Question: at which biaxial strain in the (10-10) plane does the in-plane stress of La2Se2S (P-6m2) reach 1.47 GPa, within 0.20 GPa? Calculations with PBE in CP2K answer it. Only the settings -2.4, -1.2, +1.2 and +2.4 % are available for runs.

The search starts at +1.2 %, which gives 0.77 GPa. So far the value is too low, and more stretching needs more tensile stress. Hence the next run uses +2.4 %. Result: 1.47 GPa. The result is close enough to 1.47 GPa, and the search is complete after two runs.